Aim of this series: pick out, from 11 crystals that contain oxygen, a crystal with a density of 7.069 g/cm³ within 0.090 g/cm³, calculating one candidate at a time with PBE in CP2K.

Known beforehand, the mean atomic mass of each candidate is listed below.

| candidate | structure | mean atomic mass (u) |
|---|---|---|
| CoO | rock salt | 37.5 |
| Sr2TaRuO6 | C2/m | 55.3 |
| CsGaRe2O6 | P4/mmm | 67.1 |
| YNbPb2O6 | Fm-3m | 69.2 |
| HfWO4 | Pc | 71.1 |
| ZrNbO4 | P-4m2 | 41.4 |
| ZrNbO4 | P4/mmm | 41.4 |
| BaSr3Zr4O12 | Pm | 47.9 |
| LuAlGaInO6 | Cm | 48.2 |
| NbCuO3 | R3c | 40.9 |
| YTaO4 | P2_1/c | 55.6 |

Previous results for crystals that contain oxygen had shown that the density was mostly higher where the mean atomic mass was higher. This was used to pick candidates.

First candidate: HfWO4. Its density came out as 10.754 g/cm³. Above target, so the search went to NbCuO3, whose mean atomic mass of 40.9 u is lower. Result: 5.911 g/cm³. The last two results, joined by a straight line, placed the target near a mean atomic mass of 48.1 u. The nearest candidate left, LuAlGaInO6 at 48.2 u, was run next and gave 6.682 g/cm³. A straight line through the last two results put the target at a mean atomic mass of about 51.9 u. Of those left, Sr2TaRuO6 came nearest (55.3 u) and gave 7.130 g/cm³. Its result lay within the tolerance, so this was the crystal looked for. The search ended after four runs.